The task is to find the shear strain between [100] and [001] at which NbSi2 (I4/mmm) has a mean nearest-neighbour distance of 2.66 Å, to within 0.01 Å. The calculations use r2SCAN in GPAW. We can only run the calculation at the following settings: 0, +2.25, +4.5 and +6.75 %.

Our first calculation is at 0 %. It gives 2.68 Å.

With the first run at one end of the range giving too high a value, the search can only continue toward the other end. The next step is +2.25 %, which yields 2.66 Å.

This matches the target of 2.66 Å within the tolerance, so the search stops after two runs.